Which of 10 crystals of four elements has a shear modulus of 20.5 GPa, within 2.0 GPa? I calculated the shear modulus with PET-MAD-S 1.6 in UPET, one candidate at a time.

I started from earlier calculations, which provide the mean nearest-neighbour distance of every candidate, as listed below.

| candidate | mean nearest-neighbour distance (Å) |
|---|---|
| Ca4Li2CdHg (R-3m) | 3.289 |
| HgSnPN (P3m1) | 2.227 |
| Al6In2As5N3 (Pm) | 2.129 |
| K2YTe2F (Cmmm) | 2.830 |
| Mg2GeSnN4 (Pc) | 1.941 |
| Cd2SiGeN4 (P3m1) | 1.877 |
| VInPb2O6 (Amm2) | 1.962 |
| TiTa2CN2 (Amm2) | 2.059 |
| YAg2Te2F (Cmmm) | 2.728 |
| Al5SbAsP3 (R3m) | 2.415 |

In earlier results for crystals of four elements, a larger mean nearest-neighbour distance is mostly paired with a lower shear modulus. I used that pattern to decide which candidate to try.

I began with VInPb2O6 and got 26.0 GPa. Since the value is too high, I chose TiTa2CN2, with a mean nearest-neighbour distance of 2.059 Å, which is larger. The result is 156.6 GPa. The rule of thumb failed for TiTa2CN2, whose result moved away from the target. So the mean nearest-neighbour distance is only part of the picture, and I continued. Since the value is too high, I chose Ca4Li2CdHg, with a mean nearest-neighbour distance of 3.289 Å, which is larger. The result is 17.0 GPa. The value is too low, so the next candidate has a smaller mean nearest-neighbour distance: K2YTe2F, at 2.830 Å, giving 14.8 GPa. The result for K2YTe2F moved away from the target, against the rule of thumb, so the mean nearest-neighbour distance is not all that counts. I carried on with the search. Since the value is too low, I chose YAg2Te2F, with a mean nearest-neighbour distance of 2.728 Å, which is smaller. The result is 20.6 GPa. That value is what I was looking for, so the search ends with this crystal.